The question is at which pressure the mean nearest-neighbour distance of Cs2Pb2Br3Cl3 (P-4m2) reaches 3.039 Å, within 0.008 Å. Calculations with PET-MAD-S 1.6 in UPET 0.3.1 are used to answer it. The accessible settings are limited to 0, 1, 2 and 4 GPa.

A first run at 0 GPa gives 3.119 Å.

So far the value is too high. The relevant fact is that pressure usually brings the atoms closer together. Accordingly, 2 GPa is tried next. Its result is 3.035 Å.

This meets the target of 3.039 Å within the tolerance. Two runs were needed in total.

Between the runs, the value would equal 3.039 Å at roughly 1.90 GPa.